# Finding the pressure that gives MgZnSe2 (R-3m) a chosen mean nearest-neighbour distance

For MgZnSe2 (R-3m), which pressure gives a mean nearest-neighbour distance of 2.6684 Å, within 0.0009 Å? We answer this with calculations in UPET 0.3.1, using PET-MAD-S 1.6. Only the settings 0, 0.5, 1 and 1.5 GPa are available for calculation.

The search starts at 0 GPa. The result there is 2.6865 Å. So far the result is too high. Given that pressure usually brings the atoms closer together, the setting on the side indicated is 0.5 GPa, and it yields 2.6805 Å. A linear estimate from the last two runs puts the target at roughly 1.51 GPa. We therefore run at 1.5 GPa, the closest available setting, and obtain 2.6689 Å. The value lies inside the tolerance, so the search finishes with three runs.